Finding the strain along [0001] under uniaxial stress that gives GaB5As3P3 (P3m1) a chosen volume per atom

This section looks for the strain along [0001] under uniaxial stress at which GaB5As3P3 (P3m1) has a volume per atom of 13.83 Å³. A deviation of 0.01 Å³ is allowed. The calculations use PBEsol in VASP. The set of possible settings is 0, +0.5, +1 and +1.5 %, and no others can be run.

At 0 %, the first run gives 13.75 Å³. So far the result is too low. Since stretching a crystal usually gives it more volume, the next setting should be +1 %. The run with +1 % gives 13.84 Å³. The target of 13.83 Å³ is met within the tolerance. The search took two runs. Between the runs, an interpolation puts exactly 13.83 Å³ at about +0.889 %.